### Mean nearest-neighbour distance of AlNi (CsCl type) as a function of pressure

We seek the pressure at which AlNi (CsCl type) has a mean nearest-neighbour distance of 2.466 Å, to within 0.002 Å. The mean nearest-neighbour distance is calculated with r2SCAN using VASP. Consider only 0, 2.5, 5 and 10 GPa, since runs at any other setting are not possible here.

A first calculation at 0 GPa gives 2.478 Å. The current result is too high. It is known that pressure usually brings the atoms closer together. The search therefore moves to 2.5 GPa, which gives 2.467 Å. The value 2.467 Å at 2.5 GPa satisfies the condition. The search ends after two runs.